I look for the share of As replaced by Sb at which the mean nearest-neighbour distance of ZnGaAsS (R3m) comes to 2.40 Å, within 0.01 Å, using r2SCAN+D3(BJ)-ATM in the unnamed code. My calculations cover 0, 33.3, 66.7 and 100 % and nothing else.

Starting at 100 %, I get 2.43 Å.

At the extreme setting used first, the computed value is too high. The remaining settings lie on a single side, and 33.3 % is taken next. It gives 2.38 Å.

A linear estimate gives about 60 %. The nearest setting to that is 66.7 %, where the result is 2.40 Å.

It meets the target of 2.40 Å within the tolerance, so I made no further runs.

For reference, here are all of these runs in the order in which I carried them out.

```json
[
  {"share replaced (%)": 100, "mean nearest-neighbour distance (Å)": 2.43},
  {"share replaced (%)": 33.3, "mean nearest-neighbour distance (Å)": 2.38},
  {"share replaced (%)": 66.7, "mean nearest-neighbour distance (Å)": 2.40}
]
```